Which of these 12 crystals of three elements has a density of 5.29 g/cm³, within 0.20 g/cm³? We find out by running GFN1-xTB in tblite on one candidate at a time. The mean atomic mass is known for each crystal, and we list it below:

| candidate | mean atomic mass (u) |
|---|---|
| Si2GeSn (Pmm2) | 62 |
| Al2GaAs3 (Imm2) | 58 |
| Cu5AgI6 (Pm) | 99 |
| Pt4Se3S (Pm-3m) | 131 |
| Ga3In2As5 (R3m) | 81 |
| B4SbN3 (Cm) | 26 |
| NaAg4Br5 (C2/m) | 85 |
| W4SeS7 (R3m) | 87 |
| B3PN2 (Imm2) | 15 |
| Si5PbC6 (P31m) | 35 |
| Si5PbN8 (F-43m) | 33 |
| Si3Ge4Sn (I2_12_12_1) | 62 |

Among crystals of three elements, a higher mean atomic mass mostly goes with a higher density, judging by earlier results. That guides our choice here.

We begin with W4SeS7 and get 8.41 g/cm³. That is too high, so we pick a crystal with a lower mean atomic mass: Si5PbC6, at 35 u, which gives 4.82 g/cm³. Since we're below the target, we try Al2GaAs3, with its higher mean atomic mass of 58 u. It gives 4.30 g/cm³. The rule of thumb fails for Al2GaAs3, whose result moves away from the target. We note that mean atomic mass isn't all that counts and keep going. Since we're below the target, we try Ga3In2As5, with its higher mean atomic mass of 81 u. It gives 5.44 g/cm³. So Ga3In2As5 is our answer, with 5.44 g/cm³. It takes four runs to get there.